Screening films with (100) faces that contain oxygen by electron affinity

Which of 12 films with (100) faces that contain oxygen has an electron affinity of 4.199 eV, within 0.200 eV? The electron affinity is calculated for one candidate at a time, with PBE in Quantum ESPRESSO 7.5.

The band gap of every candidate is known from earlier calculations. Here they are.

```
candidate       crystal structure    film  band gap (eV)
TiGeO4(100)                  Cmmm   9.7 Å            1.0
Al2O3(100)                   Pbcn  10.6 Å            3.9
MgSb2O6(100)             P4_2/mnm   9.5 Å            1.6
LiMnAsO4(100)                 I-4  12.4 Å            1.5
SrTiO3(100)                I4/mcm   8.3 Å            2.4
CaTa2O6(100)             P4_2/mnm   4.9 Å            3.5
SiO2(100)                  C222_1  13.1 Å            1.6
MgPbO2(100)                P4/nmm   9.6 Å            1.4
BaSn2PbO6(100)              I-42m  11.7 Å            0.9
ZrHfO4(100)                 I-4m2   8.0 Å            4.0
ZnSnO3(100)                  C2/m  19.0 Å            0.6
ZrGeO4(100)                  Cmmm  13.2 Å            1.1
```

Among films with (100) faces that contain oxygen, a larger band gap mostly goes with a smaller electron affinity. Earlier results show this. We use it to pick the next candidate.

1. The first candidate is LiMnAsO4(100). Its electron affinity comes out at 4.555 eV.
2. Too high. We move to a larger band gap and pick MgSb2O6(100) (1.6 eV). The result is 6.579 eV.
3. The result for MgSb2O6(100) moved away from the target. The rule of thumb failed here. Band gap is not all that counts. The search goes on. With the result too high, the search turns to a larger band gap. CaTa2O6(100), with 3.5 eV, gives 4.278 eV.

The result matches 4.199 eV within the tolerance. The search among the crystals stops here.